Question: at which pressure does the volume per atom of Mg2Sn (Fm-3m) reach 25.4 Å³, within 0.2 Å³? Calculations with r2SCAN in the unnamed plane-wave code are used to answer it. Runs are available only at -2, -1, 0, 0.9, 2.1, 4.5, 9, 15, 22.5 and 30 GPa.

The first run, at 0 GPa, gives 25.8 Å³. So far the value is too high, and pressure lowers the volume per atom. On that basis 4.5 GPa is next. Outcome: 23.7 Å³. On a linear estimate the target lies at about 0.86 GPa. Running at the nearest available setting, 0.9 GPa, yields 25.3 Å³. That is within tolerance of the target, so the search stops here.